This search looked for a crystal among 8 crystals of space group Pm-3m that contain fluorine whose shear modulus came to 12.39 GPa within 0.50 GPa, calculating each candidate in turn with PBE in Quantum ESPRESSO.

The following table gives the volume per atom of the candidates, as found in earlier calculations.

```json
[
  {"candidate": "CsK3F4", "volume per atom (Å³)": 22.433},
  {"candidate": "Cd3PbF8", "volume per atom (Å³)": 14.729},
  {"candidate": "Na4Br3F", "volume per atom (Å³)": 24.805},
  {"candidate": "K4IF3", "volume per atom (Å³)": 29.713},
  {"candidate": "CsLi3F4", "volume per atom (Å³)": 17.172},
  {"candidate": "BaSr3F8", "volume per atom (Å³)": 17.688},
  {"candidate": "Sr3CdF8", "volume per atom (Å³)": 15.976},
  {"candidate": "CsNa3F4", "volume per atom (Å³)": 18.880}
]
```

Since earlier results for crystals of space group Pm-3m that contain fluorine had mostly paired a larger volume per atom with a lower shear modulus, this relation was used to pick the next candidate. Calculation began with CsNa3F4, whose shear modulus came out at 15.91 GPa. A result that high called for a larger volume per atom. The next candidate, CsK3F4, with a volume per atom of 22.433 Å³, gave 13.64 GPa. A linear estimate through the last two results suggested a volume per atom near 24.389 Å³. The nearest remaining candidate, Na4Br3F at 24.805 Å³, yielded 12.67 GPa. This crystal was the one sought, and no further candidates were examined.